Target: a density of 9.878 g/cm³ (within 0.030 g/cm³) for TaPb2BiO6 (P4/mmm). The pressure is varied and each setting is calculated with r2SCAN in VASP 6.6.1. The entries for this crystal cover 0, 2, 4, 6 and 8 GPa and no other settings.

A first calculation at 0 GPa yields 9.798 g/cm³.

So far the value is too low. It is known that pressure raises the density. Accordingly 4 GPa is tried next and yields 10.094 g/cm³.

Drawing a straight line through the last two runs puts the target near 1.1 GPa. The closest available setting is 2 GPa, which gives 9.951 g/cm³.

Neither 0 GPa nor 2 GPa, two neighbouring settings, gives a result within the tolerance, although the target of 9.878 g/cm³ lies between them. Setting 2 GPa is closer, with 9.951 g/cm³. The target would be reached at about 1.0 GPa on a straight line between the two.